At which share of Se replaced by S does the lattice parameter a of HfSnTe2Se2 (single layer) come to 3.815 Å, to within 0.004 Å? Calculations with PBEsol in SIESTA 5.4.2 are used to answer this. Calculations are available only at the following settings: 0, 25, 50, 75 and 100 %.

At 75 %, the initial calculation yields 3.801 Å. The value is too low, and one run alone does not indicate how the setting should change. A second calculation at 25 % yields 3.827 Å. A straight line through the last two runs reaches the target at about 48 %. The nearest available setting is 50 %, which gives 3.807 Å. The search ends without a setting that satisfies the tolerance. The results for 25 % and 50 %, which are adjacent among the available settings, bracket the target of 3.815 Å, yet both fall outside the tolerance. The nearest result is 3.807 Å, at 50 %. A straight line between the two points meets the target at approximately 40 %.